For MgSiO3 (R-3), the electron affinity depends on thickness of a film with (0001) faces. Which value gives 1.19 eV, within 0.01 eV? PBEsol calculations in GPAW decide. Each crystal structure was first relaxed with PBE, then used in these calculations. For this search, the available settings are 4.6, 9.1, 13.7 and 18.3 Å. Values in between cannot be calculated.

Run one is at 18.3 Å. It yields 0.97 eV.

The first run used the setting at one end of the range. Its result was too low. Only settings on one side remain, so 9.1 Å comes next. It gives 1.02 eV.

Closer, but not there. A run further on, at 4.6 Å, gives 1.19 eV.

It meets the tolerance. In total the search took three runs.